### Matching a wanted band gap in H2C7S6 (P-1) by changing the pressure

The question is at which pressure the band gap of H2C7S6 (P-1) reaches 1.48 eV, within 0.03 eV. I answer it with HSE06+D3(BJ) calculations in VASP. I relaxed the crystal structures beforehand with r2SCAN+D3(BJ), a different method from the one behind these values. Keep in mind that the setup allows 0, 2, 4 and 6 GPa and nothing else.

The first result, at 0 GPa, is 2.00 eV. The first run was made at an extreme of the available settings, and the value obtained was too high. Only the settings on one side therefore remain, and 4 GPa is taken next. It gives 1.57 eV. The value moves toward the target without reaching it, so I go on to 6 GPa and get 1.46 eV. It falls within the tolerance, which ends the search after three runs. Interpolating between the runs, exactly 1.48 eV would come at about 5.64 GPa.